This section determines the biaxial strain in the (111) plane at which the in-plane stress of MnAu (CsCl type) equals 6.1 GPa to within 0.7 GPa, using PBE calculations in VASP. The available runs are restricted to -3, -1.5, +1.5 and +3 %, and no intermediate settings can be computed.

Starting at +1.5 %, the calculation returns 3.4 GPa. The current value is too low. It is known that more stretching needs more tensile stress. The search therefore moves to +3 %, which yields 6.2 GPa. This value meets the target of 6.1 GPa within the tolerance, and no further run is needed.